I search for the pressure at which the lattice parameter a of AlGaSbAs (P3m1) comes to 4.109 Å, accepting a deviation of 0.001 Å. Each run is a PBEsol+D3(BJ) calculation in GPAW 26.7.0. Runs are only possible at 0, 0.5, 1 and 1.5 GPa.

Starting at 1.5 GPa, I get 4.089 Å. So far the value is too low. From physics, pressure usually shortens the lattice parameters. I therefore continue with 0.5 GPa, and the result is 4.109 Å. The result lies within the tolerance, and I end the search.